The pressure is varied until the minimum direct gap of Cd5SeS4 (R3m) comes to 0.795 eV, within 0.009 eV. The runs use PBE in VASP 6.6.1. The search is limited to the settings 0, 2, 4 and 6 GPa, since runs are possible there and nowhere else.

The first run, at 6 GPa, gives 0.852 eV.

An end setting was tried first, and the value it gave lies above the target. The remaining candidates are therefore all on one side. 2 GPa is next and yields 0.742 eV.

A straight line through the last two runs reaches the target at about 3.9 GPa. The nearest available setting is 4 GPa, which gives 0.801 eV.

This result is close enough to the target, so no further run is needed.